**The formation energy of crystals that contain zirconium and the search for a target value**

The task was to find which of 12 crystals that contain zirconium had a formation energy of -2.97 eV/atom, within 0.10 eV/atom. The formation energy was calculated with PBE in Quantum ESPRESSO for one candidate at a time.

The known mean atomic mass of the candidates is listed in the next table.

```
candidate               mean atomic mass (u)
ZrN (WC type)                          52.62
Ca2ZrFeO6 (Fm-3m)                      32.32
ZrTiGe2Se8 (Immm)                      76.34
Ba4Zr2Hf2S11O (I4/mmm)                 72.87
ZrTiN2 (R-3m)                          41.78
Sc2ZrHfO7 (Cmc2_1)                     42.87
ZrSiO4 (C2)                            30.55
Sr5Zr3Si8 (C2)                         58.53
Zr2Pb2P3Cl3 (P-6m2)                    79.61
Ba3Zr2SnO9 (P4/mmm)                    57.14
Zr2CN (R-3m)                           52.12
ZrMnOsMo (I-4m2)                      108.09
```

Among crystals that contain zirconium, a higher mean atomic mass had mostly come with a higher formation energy in earlier results, so this trend was followed when picking candidates. The search began with Zr2Pb2P3Cl3. Its formation energy came out as -0.66 eV/atom. Since the result was above the target, I moved to a lower mean atomic mass and took Ca2ZrFeO6 (32.32 u). This gave -2.55 eV/atom. The value was too high. The next candidate therefore had a lower mean atomic mass: ZrSiO4, with 30.55 u, which gave -3.02 eV/atom. This matched the target of -2.97 eV/atom, and the search was stopped.